This section seeks, among 10 crystals that contain tantalum, a crystal whose density of states near the Fermi level equals 0.45 states/eV per atom to within 0.01 states/eV per atom, with each candidate calculated in turn using rVV10 as implemented in VASP. The mean nearest-neighbour distance of each candidate, known from earlier calculations, is listed in the following table.

```
candidate           mean nearest-neighbour distance (Å)
TaMnTe2Se2 (P-6m2)                                 2.68
TaSi4Ge2C3 (P3m1)                                  2.10
TaMoTeSe3 (P3m1)                                   2.64
Ta2Al3Pt (R-3m)                                    2.68
TaMoTe2S2 (P3m1)                                   2.59
HfTa2NbN4 (Pmm2)                                   2.25
Ti2TaNbN4 (Pmm2)                                   2.18
ZrTaNb2N4 (P3m1)                                   2.24
Hf2TaNbN4 (Pmm2)                                   2.25
Zr2TaNbN4 (Pmm2)                                   2.25
```

The choice of candidates is guided by earlier results for crystals that contain tantalum, in which the density of states near the Fermi level is mostly higher where the mean nearest-neighbour distance is larger.

The first candidate is Ti2TaNbN4, and its density of states near the Fermi level is calculated to be 0.42 states/eV per atom.

The result lies below the target, so the next candidate should have a larger mean nearest-neighbour distance. This is ZrTaNb2N4, whose mean nearest-neighbour distance is 2.24 Å, and it yields 0.23 states/eV per atom.

Against the rule of thumb, ZrTaNb2N4 takes the value further from the target, so the mean nearest-neighbour distance evidently does not decide the outcome on its own. The search goes on from here. Because the value is below the target, TaMoTeSe3 is tried next, since its mean nearest-neighbour distance of 2.64 Å is larger. It returns 0.49 states/eV per atom.

A linear estimate from the two latest results gives a mean nearest-neighbour distance of about 2.58 Å for the target, and TaMoTe2S2, which at 2.59 Å comes nearest among the remaining crystals, gives 0.58 states/eV per atom.

The result for TaMoTe2S2 moved away from the target, contrary to the rule of thumb, which shows that the mean nearest-neighbour distance is not all that counts. The search nevertheless continues. Because the value exceeds the target, HfTa2NbN4 is tried next, since its mean nearest-neighbour distance of 2.25 Å is smaller. It returns 0.45 states/eV per atom.

The search therefore ends with this crystal, which matches the target of 0.45 states/eV per atom after five runs.